For SnO2 (rutile), the thickness of a film with (100) faces giving an electron affinity of 6.28 eV within 0.02 eV is located with PBEsol calculations in CP2K. Runs exist for 4.8, 7.2, 9.5 and 11.9 Å and for no other setting.

Starting at 9.5 Å, the result is 6.40 eV.

This is too high, and one run does not show which way to go, so a second run is made at 4.8 Å. It gives 6.13 eV.

The results at 4.8 Å and 9.5 Å bracket the target. A run at 7.2 Å, between the two, gives 6.28 eV.

The target of 6.28 eV is thus met within tolerance, after three runs.